# Adjusting share of F replaced by Cl to obtain a given lattice parameter a for CsF (rock salt)

Calculations with PBEsol, run in VASP, are used to locate the share of F replaced by Cl at which the lattice parameter a of CsF (rock salt) comes to 6.556 Å, with a tolerance of 0.050 Å. Calculations are available at 0, 25, 50, 75 and 100 % and at no other settings.

A first calculation is made at 0 % and returns 5.957 Å. Since the first run sat at a limit of the range and undershot, the remaining candidates all lie on one side. Of these, 25 % comes next, with a result of 6.300 Å. A straight line through the last two runs reaches the target at about 44 %. The nearest available setting is 50 %, which gives 6.553 Å. The target of 6.556 Å is thereby met within the tolerance, after three runs in all.